Dependence of the in-plane stress of SiSe2 (Ibam) on biaxial strain in the (001) plane, with a search for a set value

For SiSe2 (Ibam), the biaxial strain in the (001) plane is sought at which the in-plane stress comes to 0.174 GPa, with a tolerance of 0.040 GPa. Each run uses r2SCAN+D3(BJ) as implemented in VASP 6.6.1. The available runs are restricted to the settings -1.5, -0.75, +0.75 and +1.5 %.

Starting at -0.75 %, the calculation returns -0.196 GPa. As the current value is too low and more stretching needs more tensile stress, the search moves to +0.75 %. The result there is 0.188 GPa. This meets the target within the tolerance, and the search is concluded.